Here the aim is to find, among 11 films that contain gallium, one with an ionisation energy of 6.9 eV, within 0.1 eV. The calculations use PBE in GPAW 26.7.0 and cover one candidate at a time.

Below, the band gap of each candidate is given. All values stem from earlier calculations.

| candidate | crystal structure | film | band gap (eV) |
|---|---|---|---|
| Ga2SiTe(11-20) | P3m1 | 8.3 Å | 0.9 |
| Al2GaAs3(100) | Imm2 | 8.1 Å | 1.2 |
| GaCuTe2(110) | I-42d | 4.3 Å | 1.2 |
| GaAs(11-20) | wurtzite | 10.1 Å | 1.1 |
| Al3Ga2InSb6(100) | C2 | 13.3 Å | 0.7 |
| GaInAsN(11-20) | P3m1 | 5.6 Å | 0.3 |
| GaInSb2(11-20) | P3m1 | 9.1 Å | 1.0 |
| ScGaO3(11-20) | R3c | 10.5 Å | 2.6 |
| LiGaAsI(11-20) | R3m | 8.3 Å | 1.4 |
| GaAuTeS(11-20) | R3m | 8.5 Å | 1.1 |
| Ga2BiSb(11-20) | R3m | 8.9 Å | 0.4 |

Earlier results for films that contain gallium show that those with a larger band gap mostly have a higher ionisation energy. This guides the choice.

GaCuTe2(110) is the first candidate. Its ionisation energy is 5.0 eV. This lies below the target. A crystal with a larger band gap is tried next: ScGaO3(11-20), at 2.6 eV. The result is 6.9 eV. That matches the target. No further crystal needs to be checked.